The task is to find the biaxial strain in the (001) plane at which HfSnS4 (Cmmm) has a density of 4.92 g/cm³, within 0.01 g/cm³. The runs use PET-OMat-S in UPET 0.3.1. The calculations can be done at -2, -1, 0, +1 and +2 % and at no other setting.

The first run is at 0 %. It gives 5.04 g/cm³. Because stretching a crystal usually lowers its density and the current value is too high, the next setting to try is +2 %. This yields 4.92 g/cm³. That meets the tolerance, and the search stops after two runs.